## Dependence of the volume per atom of VCrBi2 (P-3m1) on biaxial strain in the (0001) plane

Calculations with PBEsol, performed in VASP, are used to determine the biaxial strain in the (0001) plane at which VCrBi2 (P-3m1) attains a volume per atom of 21.89 Å³, within 0.02 Å³. Runs are restricted to the settings -0.8, 0, +0.8 and +1.6 %.

Starting at -0.8 %, the calculation gives 21.60 Å³. At this stage the result was too low. It is known that stretching a crystal usually gives it more volume. Accordingly, the search moved to +0.8 %, where the calculated value was 21.90 Å³. As this is within the tolerance of the target value, no further runs were made. The search required two runs.